**A wanted band gap among crystals that contain selenium: search notes**

I look among 9 crystals that contain selenium for one with a band gap of 2.17 eV, to within 0.07 eV. Each candidate is calculated in turn with PBEsol in FLEUR. For all candidates the mean atomic mass is known beforehand, as listed here:

```
candidate      structure  mean atomic mass (u)
K2Se        antifluorite                  52.4
HgPbSe2             P3m1                 141.4
Zn2SeS               R3m                  60.4
TiPtTe2Se2          P3m1                 109.3
ZnBeTeSe             R3m                  70.2
MgCdSeS             Pmm2                  61.9
MgHg3Te3Se        P4/mmm                 136.0
CdPbSe2             P3m1                 119.4
Na2ZnSe2            Ibam                  53.9
```

In earlier results for crystals that contain selenium, mean atomic masses and band gaps mostly move in opposite directions, a higher mean atomic mass with a smaller band gap. That guides which candidate I try. The first crystal I calculate is Zn2SeS, with a band gap of 1.42 eV. The result is too low. Next is K2Se, with a mean atomic mass of 52.4 u, which is lower. It gives 2.13 eV. This is the crystal sought. Search finished after two runs.